I search for the biaxial strain in the (110) plane at which the density of InAg (P4/mmm) comes to 9.127 g/cm³, accepting a deviation of 0.010 g/cm³. Each run is a PBEsol calculation in VASP. The settings available to me are 0, +1, +2 and +3 %, and nothing in between.

A first run at +1 % yields 9.286 g/cm³. The result is too high. I know that stretching a crystal usually lowers its density, so the next setting is +2 %. It gives 9.212 g/cm³. I draw a straight line through the last two results. It meets the target near +3.1 %, so I run at +3 %, the closest setting, and get 9.133 g/cm³. This is within the tolerance, so the search ends here after three runs.